r2SCAN+D3(BJ) calculations in VASP 6.6.1 are run on 10 crystals that contain tin, one at a time, until one shows a band gap of 2.507 eV within 0.100 eV. The calculations start from structures that had already been relaxed with r2SCAN.

The candidates and their known mean atomic masses:

```
candidate	structure	mean atomic mass (u)
MgSn2Bi2	R-3m	135.94
In4Ag5Sn	Cm	111.73
CdSnSb2	I-42d	118.66
BeSnSb2	I-42d	92.81
SrSnO3	I4/mcm	50.87
MgCdSi4Sn2O12	C2	33.92
HgGeSnO	R3m	101.98
ZnSnSbAs	I2_12_12_1	95.19
Cs2SnPbBr6	I4/mmm	107.12
Rb2SnBr6	Fm-3m	85.45
```

In earlier results on crystals that contain tin, the band gap was mostly smaller for those with a higher mean atomic mass. This trend guides the choice. For HgGeSnO, the first candidate, the calculated band gap is 0.000 eV. Since the value falls short of the target, we pick MgCdSi4Sn2O12, with a lower mean atomic mass of 33.92 u. Its result is 3.724 eV. By a linear estimate, the target corresponds to a mean atomic mass of about 56.16 u. The next candidate is SrSnO3, nearest at 50.87 u, which gives 2.511 eV. That matches the target of 2.507 eV, and the search among the crystals stops here.